**Which of the crystals of space group Fm-3m has the wanted refractive index**

Question: which of 12 crystals of space group Fm-3m has a refractive index of 2.22, within 0.03? The refractive index is calculated with PBEsol in VASP 6.6.1, one candidate at a time.

From earlier calculations, the candidates have the following minimum direct gaps:

```
candidate   minimum direct gap (eV)
SrMgTi2O6                     1.909
Cs2NaSbCl6                    3.153
Cs2AlAgF6                     3.358
Ca2NbAlO6                     3.010
Sr2VAlO6                      1.342
Sr2NbAlO6                     3.031
Na2TaNbO6                     1.896
Na2PtCl6                      1.551
Zn2FeH6                       2.035
Cs2NaAlCl6                    4.108
Mg2NbAlO6                     1.655
Ba2YNbO6                      2.986
```

The choice uses a trend from earlier results for crystals of space group Fm-3m: where the minimum direct gap is larger, the refractive index is mostly lower.

1. The search starts with Sr2VAlO6, which gives 2.51.
2. The result is above the target. A larger minimum direct gap is needed, so Zn2FeH6 (2.035 eV) comes next and gives 2.92.
3. Against the rule of thumb, the result for Zn2FeH6 lies further from the target. Minimum direct gap alone does not decide the outcome, and the search goes on. Since the value is too high, the next candidate has a larger minimum direct gap: Cs2NaAlCl6, with 4.108 eV. Result: 1.72.
4. By a straight line through the last two points, the target lies near a minimum direct gap of 3.244 eV. Cs2NaSbCl6, with 3.153 eV, comes closest and gives 1.80.
5. To raise the result, the next crystal has a smaller minimum direct gap: Ba2YNbO6, 2.986 eV, giving 2.21.

This matches the target of 2.22, so this crystal is the one sought. The search ends after five runs.